**Finding the pressure that gives SnO2 (rutile) a wanted density**

At which pressure does the density of SnO2 (rutile) reach 7.09 g/cm³, within 0.02 g/cm³? This is answered with PBEsol calculations in VASP 6.6.1. Possible runs are restricted to the settings 0, 4, 8 and 12 GPa.

At 0 GPa the result is 6.83 g/cm³.

So far the result is too low. From physics we know that pressure raises the density. Following that, the next run is at 8 GPa, which gives 7.10 g/cm³.

With this, the target 7.09 g/cm³ is met within the tolerance. The search is complete.